Searching crystals of two elements for a given maximum atomic spin moment

The task is to pick, from 9 crystals of two elements, a crystal whose maximum atomic spin moment is 3.4 μB, within 0.1 μB. The maximum atomic spin moment is computed with PBEsol in GPAW, one candidate after another. The atomic positions and cell shapes were taken from a prior PBE relaxation. The table below lists the density of states near the Fermi level of each candidate, as known from earlier calculations.

| candidate | structure | DOS within 0.2 eV of the Fermi level (states/eV per atom) |
|---|---|---|
| CoPt | R-3m | 1.1 |
| Ni2Pt | CdI2 type | 1.6 |
| CrF2 | P4_2/mnm | 0.5 |
| FeSi | P6/mmm | 0.7 |
| FeCo | WC type | 1.6 |
| TiCu | Pmma | 1.3 |
| MnPd | R-3m | 0.7 |
| MnSn | P4/mmm | 0.8 |
| AlCo3 | P-3m1 | 1.1 |

In crystals of two elements, the density of states near the Fermi level and maximum atomic spin moment have tended to move in opposite directions in earlier results: a higher density of states near the Fermi level mostly means a smaller maximum atomic spin moment. That guides the search. For the first calculation I took TiCu. The result is 0.0 μB. That is too low, so the next candidate should have a lower density of states near the Fermi level: CrF2, with 0.5 states/eV per atom. It gives 3.4 μB. This crystal matches the target within tolerance, which ends the search.